For RuS2 (Pa-3), I want the pressure that puts the maximum zone-centre phonon frequency without LO shift at 465.17 cm⁻¹, within 2.00 cm⁻¹. The runs use PET-OMAD-S+D3(BJ) in UPET. I could only run the calculations at 0, 3, 6 and 9 GPa.

I start at 0 GPa, which gives 436.87 cm⁻¹.
The first run uses the setting at one end of the range and gives a value that is too low. Only settings on one side remain, so 6 GPa comes next. It gives 458.40 cm⁻¹.
The last two runs, joined by a straight line, point to about 7.9 GPa. I take 9 GPa as the nearest setting and obtain 469.04 cm⁻¹.
The search ends without a match. The target, 465.17 cm⁻¹, falls between the results for the neighbouring settings 6 GPa and 9 GPa, and neither result is within the tolerance. My best run is 9 GPa, with 469.04 cm⁻¹. A linear estimate between the two gives about 7.9 GPa.

All runs mentioned so far are summarized below, in the order they were done.

| pressure (GPa) | max. phonon at Γ, no LO shift (cm⁻¹) |
|---|---|
| 0 | 436.87 |
| 6 | 458.40 |
| 9 | 469.04 |